Task: find the pressure that brings the lattice parameter a of BeSe (zinc blende) to 4.83 Å. The result may deviate by 0.01 Å. We compute with PBEsol in Quantum ESPRESSO 7.5. The available settings are 0, 5, 10 and 20 GPa. No others can be used.

First run: at 0 GPa, the value is 5.13 Å. The value so far is too high. We know that pressure usually shortens the lattice parameters. The next setting is therefore 10 GPa. It gives 4.96 Å. A straight line through the last two runs reaches the target at about 17.6 GPa. The nearest available setting is 20 GPa. It gives 4.83 Å. The result is close enough to 4.83 Å. No further run is needed.

Each run described above appears once in the next table. The rows follow the order of the calculations.

```
pressure (GPa)  a (Å)
0                5.13
10               4.96
20               4.83
```